### Adjusting the mean nearest-neighbour distance of MoSe2 (P6_3/mmc) by varying the biaxial strain in the (0001) plane

The aim of this experiment is to find the biaxial strain in the (0001) plane at which MoSe2 (P6_3/mmc) has a mean nearest-neighbour distance of 2.5252 Å, with a tolerance of 0.0010 Å. The runs use CHGNet 0.3.0+D3(BJ) in the chgnet package. The possible settings for a run are limited to -1.5, 0, +1.5 and +3 %, so the answer has to be found among these values.

We begin at +1.5 %, which yields 2.5436 Å.

So far the result is too high. It is known that stretching a crystal usually moves its atoms apart. The search therefore continues with 0 %, and the calculation returns 2.5335 Å.

From the last two results a linear estimate of -1.2 % follows. The nearest available setting to this is -1.5 %, which gives 2.5245 Å.

This value satisfies the tolerance, so the protocol stops at this point.